Target: ionisation energy equal to 8.8 eV within 0.2 eV, among 13 films with (001) faces. Method r2SCAN, code VASP 6.6.1, one candidate per run. Known mean nearest-neighbour distances from earlier calculations, per candidate:

| candidate | crystal structure | film | mean nearest-neighbour distance (Å) |
|---|---|---|---|
| ScNbO4(001) | P2/c | 10.1 Å | 1.92 |
| NaIO4(001) | I4_1/a | 11.7 Å | 1.89 |
| PdPtAs4(001) | P2_1/c | 6.0 Å | 2.40 |
| BaO(001) | rock salt | 11.0 Å | 2.58 |
| GaInS3(001) | C2/m | 21.0 Å | 2.34 |
| MgTiO3(001) | C2/m | 19.1 Å | 1.90 |
| Cs2Se(001) | Pnma | 10.7 Å | 3.51 |
| Cd2P3I(001) | C2/c | 3.7 Å | 2.43 |
| TaNO(001) | P2_1/c | 10.3 Å | 1.97 |
| PbO2(001) | rutile | 3.4 Å | 2.08 |
| PbTe(001) | rock salt | 16.1 Å | 3.14 |
| MgS(001) | rock salt | 10.4 Å | 2.55 |
| MgSe(001) | rock salt | 8.2 Å | 2.67 |

Earlier results for films with (001) faces show that those with a larger mean nearest-neighbour distance mostly have a lower ionisation energy. That guides the choice here.

The first run, for BaO(001), gives 3.2 eV. Since the value is too low, a smaller mean nearest-neighbour distance is needed. NaIO4(001), with 1.89 Å, gives 8.7 eV. That is close enough to 8.8 eV to be within the tolerance, so this crystal is the one sought.